Target density for AlNiPtAs (Pmn2_1), varying the biaxial strain in the (001) plane

The question is at which biaxial strain in the (001) plane the density of AlNiPtAs (Pmn2_1) comes to 9.67 g/cm³, within 0.01 g/cm³. It is settled by PBE calculations run in VASP 6.6.1. Runs are possible only at -0.75, 0, +0.75 and +1.5 %.

First run at -0.75 % gives 9.76 g/cm³. Next run: +0.75 %, chosen because the value is too high and stretching a crystal usually lowers its density. It gives 9.67 g/cm³. The search ends with this run, as the result lies within the tolerance.